### Matching a required minimum direct gap within a set of crystals of space group P-3m1

Among 15 crystals of space group P-3m1, the search looks for one with a minimum direct gap of 2.16 eV, within 0.10 eV. Each candidate is calculated separately with r2SCAN in the unnamed plane-wave code. The following table lists the formation energy for each candidate, taken from earlier calculations.

| candidate | formation energy (eV/atom) |
|---|---|
| Ba2CaTi3O9 | −3.385 |
| SrMg2As2 | −1.166 |
| Ba3ZrPb2O9 | −2.481 |
| Zr2GeO6 | −2.775 |
| Ag3Br2Cl | −0.577 |
| CaCu2S2 | −1.117 |
| BaSrO2 | −2.796 |
| Ba2CaSn3O9 | −2.413 |
| Mg3ZrSn2O9 | −2.119 |
| Hf2TiO6 | −3.478 |
| SiGe3 | 0.015 |
| La2LuAl3O9 | −3.536 |
| La2ScAl3O9 | −3.447 |
| Cd3SeS2 | −0.711 |
| BaSr2MgSi2O8 | −3.269 |

Among crystals of space group P-3m1, a higher formation energy mostly goes with a smaller minimum direct gap, according to earlier results. This guides the choice of candidates.

First calculated is Cd3SeS2. Its minimum direct gap comes out as 0.95 eV. Too low. The next candidate, Mg3ZrSn2O9, has a lower formation energy of −2.119 eV/atom and gives 2.29 eV. The result is too high, so the next candidate has a higher formation energy: SrMg2As2, with −1.166 eV/atom. It gives 2.22 eV. This crystal meets the target of 2.16 eV, found after three runs.